Among 14 crystals that contain nickel, I looked for one with a formation energy of -1.0697 eV/atom, within 0.0300 eV/atom, calculating the formation energy with PBEsol in SIESTA 5.4.2 for one candidate at a time.

The table below lists the mean atomic mass of each candidate, which was known beforehand:

<table>
<tr><th>candidate</th><th>structure</th><th>mean atomic mass (u)</th></tr>
<tr><td>Co2NiMo3</td><td>Cmmm</td><td>77.40</td></tr>
<tr><td>Zn2NiPd</td><td>Pmmm</td><td>73.97</td></tr>
<tr><td>HfNiSiGe</td><td>Pmn2_1</td><td>84.47</td></tr>
<tr><td>NiPd</td><td>P6/mmm</td><td>82.56</td></tr>
<tr><td>Ni3Bi4</td><td>C2/m</td><td>144.57</td></tr>
<tr><td>NiCu3</td><td>Cmmm</td><td>62.33</td></tr>
<tr><td>CoNiPtRu</td><td>Pmm2</td><td>103.44</td></tr>
<tr><td>NiCu2Sn</td><td>Heusler</td><td>76.12</td></tr>
<tr><td>MnFe2Ni6Pd3</td><td>Pmm2</td><td>69.84</td></tr>
<tr><td>Al3Ni2Cu</td><td>Pm</td><td>43.65</td></tr>
<tr><td>ZnCdNi4O8</td><td>F-43m</td><td>38.61</td></tr>
<tr><td>Ni6Si2B</td><td>P-62m</td><td>46.57</td></tr>
<tr><td>CoNiSiGe</td><td>P2_1/m</td><td>54.59</td></tr>
<tr><td>Fe3NiC</td><td>Pm-3m</td><td>47.65</td></tr>
</table>

To choose the next candidate, I relied on earlier results for crystals that contain nickel: those with a higher mean atomic mass mostly show a higher formation energy. For Ni3Bi4, the first candidate, the result was 0.1169 eV/atom. As the value was too high, I moved to CoNiSiGe, whose mean atomic mass of 54.59 u is lower. It gave -0.4257 eV/atom. This value is too high. A lower mean atomic mass was called for, so I chose ZnCdNi4O8, at 38.61 u, which gave -1.0855 eV/atom. That result identifies the crystal I was looking for, and no further candidates were examined.